**Search among crystals that contain antimony for a target band gap**

Runs with r2SCAN in the unnamed code are used to find a crystal with a band gap of 0.52 eV, within 0.05 eV. There are 13 crystals that contain antimony to choose from, and they are calculated one at a time. The following table gives the mean atomic mass of each candidate, known beforehand.

```
candidate,mean atomic mass (u)
Ga4SbAsP2 (Cm),67.2
Bi4SbIO4 (C2/m),114.9
In2SbP (R-3m),95.6
La2TaSbO8 (Cm),59.0
Li2PbSb2O7 (I4/mmm),48.0
ZnGeSb2 (I-42d),95.4
AlB2SbAs2 (P3m1),53.4
GaIn3Sb4 (R3m),112.7
Ga3InSbP3 (R3m),67.3
AuPd2SnSb (P3m1),130.1
Ba2AlSbO6 (P4/mmm),51.9
Al3InSbAs2P (Amm2),62.3
InBSbAs (R3m),80.6
```

Among crystals that contain antimony, a higher mean atomic mass mostly goes with a smaller band gap. The search uses this to pick candidates.

Candidate 1 is GaIn3Sb4, with a band gap of 0.00 eV. This result is too low. A crystal with a lower mean atomic mass is therefore next. This is ZnGeSb2, with a mean atomic mass of 95.4 u. It gives 0.15 eV. The last two results define a straight line. It reaches the target at a mean atomic mass of about 52.7 u. AlB2SbAs2 is nearest among those left, at 53.4 u, and it gives 0.52 eV. This is within the tolerance. This crystal is the one sought.